BaSrTi2O6 (P4/mmm): setting the mean nearest-neighbour distance by way of the biaxial strain in the (100) plane

Here the task is to find which biaxial strain in the (100) plane gives BaSrTi2O6 (P4/mmm) a mean nearest-neighbour distance of 2.138 Å, within 0.001 Å, and PET-OMat-S calculations in UPET 0.3.1 do the work. What we have to work with is a fixed set of settings, namely -0.75, 0, +0.75 and +1.5 %.

Beginning at 0 %, the result is 2.146 Å. The value so far is too high, and since stretching a crystal usually moves its atoms apart, the next setting to try is -0.75 %, which gives 2.137 Å. So we have hit the target of 2.138 Å within the tolerance, and it took two runs in total. Between the runs, an interpolation puts the exact value of 2.138 Å at about -0.667 %.